Here the biaxial strain in the (001) plane is varied until the density of MnO2 (Fd-3m) comes to 4.556 g/cm³, allowing 0.006 g/cm³ either way. Each run is a PBEsol calculation in VASP. The set of settings is fixed at -2.25, -1.5, -0.75 and 0 %, and runs outside that set are not possible.

The first run, at 0 %, gives 4.477 g/cm³.

Here it helps to recall that stretching a crystal usually lowers its density. The value is currently too low, so the next run uses -1.5 % and gives 4.554 g/cm³.

That counts as a match for the target, and the search is finished after two runs.